The question is at which biaxial strain in the (001) plane the mean nearest-neighbour distance of MgAgP (Pnma) reaches 2.5786 Å, within 0.0020 Å. I answer it with PBE calculations in VASP. My calculations are restricted to the settings -1.5, 0, +1.5 and +3 %, so I cannot evaluate any value in between.

I begin with a run at 0 % and obtain 2.5739 Å. With the value below the target and only one run done, I probe at -1.5 %. The result is 2.5834 Å. Result of the search: no setting qualifies. The target of 2.5786 Å sits between the values from -1.5 % and 0 %, two neighbouring settings, and both miss the tolerance. The best I have is 0 %, at 2.5739 Å. A straight line through both results crosses 2.5786 Å at about -0.7 %.